Pressure needed to reach a target volume per atom in TiTa2Nb2Ru5 (P4/mmm)

Using PBE in VASP, we determine at which pressure the volume per atom of TiTa2Nb2Ru5 (P4/mmm) comes to 15.67 Å³, within 0.03 Å³. For this question, results exist at 0, 2.5, 5 and 7.5 GPa only.

Run one is made at 0 GPa. It gives 15.73 Å³. The value so far is too high. Since pressure lowers the volume per atom, the next setting to try is 5 GPa, which gives 15.41 Å³. The results at 0 GPa and 5 GPa bracket the target. A run at 2.5 GPa, in between, gives 15.57 Å³. No available setting meets the target. Of the neighbouring settings 0 GPa and 2.5 GPa, whose results bracket 15.67 Å³, neither is close enough, and 0 GPa comes nearest with 15.73 Å³. Linear interpolation between them puts the target at about 0.9 GPa.

The table below lists every run described above, in the order in which it was carried out.

```
pressure (GPa)  volume per atom (Å³)
0                              15.73
5                              15.41
2.5                            15.57
```